The goal is to find the biaxial strain in the (0001) plane that brings the mean nearest-neighbour distance of CaSi2 (R-3m) to 2.6155 Å, with a tolerance of 0.0040 Å. Each run is a PBE calculation in SIESTA 5.4.2. In this exercise, calculations are limited to -2.4, -1.2, 0, +1.2 and +2.4 %.

Starting at 0 %, we obtain 2.6525 Å. At this point the result is too high, and stretching a crystal usually moves its atoms apart. The search therefore continues with -2.4 %, which yields 2.6150 Å. This is within the tolerance, so the search ends here. By interpolation, the setting for exactly 2.6155 Å is about -2.37 %.